This section determines the share of Ge replaced by Pb that brings the mean nearest-neighbour distance of GeSe (single layer) to 2.6732 Å, to within 0.0200 Å, using vdW-DF-cx as implemented in SIESTA. Calculations are available only at the settings 0, 25, 62.5 and 75 %.

The search begins at 0 %, where the result is 2.5761 Å. The result of the first run, made at an end of the range, is too low. Only settings on one side are left, and 62.5 % comes next, giving 2.7192 Å. A straight line fitted to the previous two runs crosses the target at about 42 %. The next calculation uses the closest available setting, 25 %, and yields 2.6189 Å. Although the target of 2.6732 Å lies between the results for 25 % and 62.5 %, which are adjacent settings, neither result is within the tolerance. Of the two, 62.5 % comes closest, giving 2.7192 Å. Interpolating linearly between them, the target would be reached at about 45 %.